For GeO2 (P3_221), we vary the thickness of a film with (0001) faces until the minimum direct gap matches 4.05 eV to within 0.08 eV, calculated with RPBE in VASP. The crystal structures were relaxed beforehand with r2SCAN. Calculations are available only at 5.7, 7.6, 9.5 and 11.4 Å.

Starting from 9.5 Å, the calculation gives 3.82 eV. Too low, but a single point leaves the direction open, so a second run follows at 5.7 Å. It yields 2.30 eV.

That step was in the wrong direction. A run on the opposite side, at 11.4 Å, yields 4.02 eV. The result is close enough to the target of 4.05 eV, so no further runs are needed.